Screening crystals that contain chromium for a target maximum atomic spin moment

Among 10 crystals that contain chromium, one with a maximum atomic spin moment of 2.09 μB to within 0.05 μB is sought. Candidates are calculated one after another, using PW91 in SIESTA 5.4.2. The table below lists the volume per atom of each candidate, taken from earlier calculations.

| candidate | volume per atom (Å³) |
|---|---|
| Cr2TeSe (P-3m1) | 21.735 |
| CrTlS2 (R3m) | 22.275 |
| NaCrSe2 (R-3m) | 21.337 |
| CrSi2 (fluorite) | 15.692 |
| CrFeNiCu (P4mm) | 11.485 |
| TaCrN2 (P-6) | 10.383 |
| TiCrCN (Cm) | 9.384 |
| LiCr4SbO8 (I-4m2) | 11.364 |
| CrCuS2 (R3m) | 16.675 |
| LiCr4BiO8 (I-4m2) | 11.613 |

Within crystals that contain chromium, earlier results associate a larger volume per atom mostly with a larger maximum atomic spin moment, which guides the choice. The first candidate is CrCuS2, with a calculated maximum atomic spin moment of 2.90 μB. The result is too high. The next candidate therefore has a smaller volume per atom: TiCrCN, at 9.384 Å³, which gives 2.08 μB. The value is within the tolerance of the target, so this is the crystal that was looked for, and two runs were needed.